## Choosing one of the crystals that contain germanium by its volume per atom

The question here was which of the 10 crystals that contain germanium reaches a volume per atom of 25.58 Å³ to within 0.40 Å³. I used PBEsol in GPAW and calculated the candidates one after the other.

The candidates and their known mean atomic mass are given in the following table.

| candidate | mean atomic mass (u) |
|---|---|
| Li2WGeTe6 (R3) | 103.59 |
| TiNiGe (half-Heusler) | 59.73 |
| NbInGe2O8 (I-4m2) | 40.08 |
| GaGe2Sb3Se8 (C222) | 86.57 |
| Pt6Si3Ge (C2/m) | 132.74 |
| TaSi3Ge4 (P-43m) | 69.47 |
| Zr4AlGe (P-6m2) | 77.42 |
| CaRh2Ge2 (I4/mmm) | 78.23 |
| NiPd2RuGe4 (Pm) | 82.89 |
| GaInGeTe4 (I-4m2) | 109.65 |

Earlier results for crystals that contain germanium show that those with a higher mean atomic mass mostly have a larger volume per atom. I used this to guide my choice.

The search started with NbInGe2O8, whose volume per atom turned out to be 11.50 Å³.

Since the result was below the target, I moved to a higher mean atomic mass and tried GaInGeTe4 (109.65 u), which gave 28.15 Å³.

The straight line through the two most recent results meets the target at a mean atomic mass of about 98.91 u. The nearest candidate still left was Li2WGeTe6 (103.59 u), which gave 25.69 Å³.

This crystal matches the target of 25.58 Å³ within the tolerance, which ended my search.